### Finding a crystal with a given maximum zone-centre phonon frequency without LO shift among crystals of four elements

Suppose we want a crystal with a maximum zone-centre phonon frequency without LO shift of 464.87 cm⁻¹, give or take 20.00 cm⁻¹, among 12 crystals of four elements. We calculate the maximum zone-centre phonon frequency without LO shift of the candidates one by one with PET-MAD-S 1.6, using UPET.

Earlier calculations already give the bulk modulus of each candidate, as listed in the following table.

```
candidate    structure  bulk modulus (GPa)
Cd2Ge2AsP3          C2                  68
Zr4HfC2N3           Cm                 213
Al3GaInP5          R3m                  76
Cd5TeSe2S2        I4mm                  57
Ag2SnTe2Se      Cmc2_1                  42
Ga2In2SbP3          Pm                  61
CsPbIF2           Pmmm                  26
AlGa2As2P        I-4m2                  69
Zn2CdHgS4         P3m1                  65
SnPb3Te2Se2        R3m                  41
La2BrNF2         P-6m2                  75
Nb2Mo2CN3         P3m1                 262
```

Among crystals of four elements, earlier results show that the maximum zone-centre phonon frequency without LO shift is mostly higher when the bulk modulus is higher. This guided which candidate we tried.

1. We begin the search with Cd5TeSe2S2 and obtain a maximum zone-centre phonon frequency without LO shift of 261.60 cm⁻¹.
2. We need to bring the value up, so the next crystal should have a higher bulk modulus. We pick Zr4HfC2N3 (213 GPa) and get 580.66 cm⁻¹.
3. This is too high, so we next take a crystal with a lower bulk modulus: Al3GaInP5, whose bulk modulus is 76 GPa. It gives 469.64 cm⁻¹.

This crystal fulfils the target of 464.87 cm⁻¹. It is the one we were looking for, found after three runs.